We look for the thickness of a hydrogen-capped film with (110) faces at which SiGe (zinc blende) has a minimum direct gap of 1.45 eV, within 0.03 eV, using LDA calculations in VASP. Each crystal structure had been relaxed with PBEsol beforehand. Calculations are available only at the following settings: 5.9, 9.8, 13.7 and 17.6 Å.

At 9.8 Å, the result is 0.98 eV. The value is below the target, but the direction is not yet known, so we try 5.9 Å. This gives 1.44 eV. Here the result meets the tolerance, and the search ends.